Goal: find which of 8 crystals of space group R3m has a band gap of 0.5 eV, within 0.1 eV. We calculate the band gap one candidate at a time with G0W0@PBE in VASP. The structures used here were relaxed with r2SCAN+D3(BJ) first.

The mean atomic mass of each candidate is already known:

| candidate | mean atomic mass (u) |
|---|---|
| MgZnBrN | 45.9 |
| GaSe | 74.3 |
| W2Se3S | 106.1 |
| BiSbS3 | 85.4 |
| Ga2TeSe | 86.5 |
| InSbSe3 | 94.7 |
| BiSbTe3 | 142.7 |
| GaTe | 98.7 |

The choice is guided by earlier results for crystals of space group R3m, where a higher mean atomic mass mostly came with a smaller band gap.

Run 1 is GaTe, and the band gap comes out as 1.0 eV. Too high, so we chose W2Se3S, with a higher mean atomic mass of 106.1 u. It gives 1.4 eV. Not what the rule of thumb predicted: W2Se3S is further off. Mean atomic mass isn't everything here. On to the next. Since the value exceeds the target, the next candidate is BiSbTe3, whose mean atomic mass is higher at 142.7 u. Its result is 0.5 eV. That matches 0.5 eV within the tolerance, so this is our crystal.